### A search over biaxial strain in the (001) plane for the wanted phonon-limited electron mobility at 300 K in the strained plane of SiS2 (I-42d)

Here is the question. At which biaxial strain in the (001) plane does the phonon-limited electron mobility at 300 K in the strained plane of SiS2 (I-42d) reach 161.76 cm²/(V s), within 2.00 cm²/(V s)? We answer it with PBEsol calculations in Quantum ESPRESSO. The mobility also draws on other calculations: HSE06 bands from VASP, and GGA electron–phonon couplings from Quantum ESPRESSO. Nothing between the listed points is computed. The available settings are -4.5, -3, -1.5 and 0 %.

At 0 %, the first run gives 114.52 cm²/(V s). At the extreme setting used first, the computed value is too low. The remaining settings lie on a single side, and −3 % is taken next. It gives 146.33 cm²/(V s).

Draw a straight line through the last two runs. It hits the target at about −4.5 %. The nearest setting we can use is −4.5 %, and it gives 161.64 cm²/(V s). This meets the target 161.76 cm²/(V s) within the tolerance. No more runs are needed.